We look among 13 films with (001) faces that contain fluorine for one whose ionisation energy is 7.7 eV, to within 0.2 eV. Each candidate is calculated separately with PBEsol in VASP.

The table lists the mean nearest-neighbour distance of every candidate, taken from earlier calculations.

| candidate | crystal structure | film | mean nearest-neighbour distance (Å) |
|---|---|---|---|
| Zn3Hg2F10(001) | – | 8 Å, Hg at the surface | 1.991 |
| KSbF6(001) | Fm-3m | 9.0 Å | 1.993 |
| Zn3Cd2F10(001) | – | 8 Å, Cd at the surface | 2.013 |
| Rb2KF3(001) | – | 8 Å, Rb at the surface | 2.679 |
| NaBiF6(001) | Fm-3m | 8.6 Å | 2.045 |
| KF(001) | rock salt | 15.9 Å | 2.640 |
| Li2PtF6(001) | P4_2/mnm | 18.3 Å | 1.948 |
| RbF(001) | rock salt | 14.0 Å | 2.775 |
| Li3Ag2F5(001) | – | 10 Å, Ag at the surface | 2.081 |
| ZnF2(001) | rutile | 4.7 Å | 1.877 |
| RbLiF2(001) | C2/c | 11.6 Å | 2.045 |
| SnF2(001) | P4_12_12 | 12.4 Å | 2.089 |
| Na2Li3F5(001) | – | 10 Å, Na at the surface | 2.002 |

Earlier results on films with (001) faces that contain fluorine link the two properties. Where the mean nearest-neighbour distance is larger, the ionisation energy is mostly lower, and this guides which candidate to try. KF(001) first. Its ionisation energy is 6.0 eV. Below target. Next is Li3Ag2F5(001), with a smaller mean nearest-neighbour distance of 2.081 Å. Result: 4.8 eV. Li3Ag2F5(001) moves us away from the target instead of toward it. The mean nearest-neighbour distance alone does not settle it. We go on searching. Since that is too low, we pick a crystal with a smaller mean nearest-neighbour distance, namely ZnF2(001) at 1.877 Å. It gives 7.8 eV. This is the crystal that was sought, with a value matching 7.7 eV.